Screening crystals of four elements for a target formation energy

The task is to find, among 15 crystals of four elements, one with a formation energy of -1.2648 eV/atom to within 0.0900 eV/atom. I run optB88-vdW in SIESTA 5.4.2 for one candidate after another. The volume per atom of each candidate is known from earlier calculations and is listed below.

\begin{tabular}{lr}
\hline
candidate & volume per atom (Å³) \\
\hline
Ga2In2SbAs3 (R3m) & 28.7 \\
Ge2Bi4Te5Se3 (R3m) & 31.0 \\
V2AgSbO6 (R3) & 12.9 \\
MgGe2SnO5 (P3m1) & 15.0 \\
W2Sn2Te7Se (Pm) & 30.6 \\
Ti2SnPb3O9 (P4/mmm) & 13.1 \\
BaSrZr2S6 (P-6m2) & 25.1 \\
MgHg3Ge2Se8 (C2) & 27.8 \\
ZrNi2GeN4 (Cm) & 15.5 \\
Rb2TaNbO6 (P4/mmm) & 13.4 \\
AlIn5As4N2 (Pmm2) & 23.4 \\
Cu2HgSnSe4 (I-42m) & 26.2 \\
ZnCdSeS (R3m) & 24.9 \\
Cu2HgSiO4 (Pmn2\_1) & 12.3 \\
Hf3AsPS3 (P-6) & 20.1 \\
\hline
\end{tabular}

Among crystals of four elements, a larger volume per atom has mostly gone with a higher formation energy in earlier results, and this guides my choice.

My first run is for Ga2In2SbAs3, and the result is -0.2025 eV/atom. Above the target. A crystal with a smaller volume per atom comes next, Hf3AsPS3 with 20.1 Å³, giving -1.2938 eV/atom. This crystal meets the target, and I end the search.